My goal was a change in volume per atom of -10.49 % for CaSi (Cmcm), within 0.40 %, by adjusting the pressure. I did the calculations in the unnamed plane-wave code at the r2SCAN level. Of all the settings, only 2, 4, 6 and 8 GPa are open to me for runs.

Starting at 6 GPa, I got a value of -8.46 %. That is too high, and from one run I couldn't tell which way to go, so I tried 8 GPa next. It gave -10.63 %. This is close enough to -10.49 %, and the search ended with that run.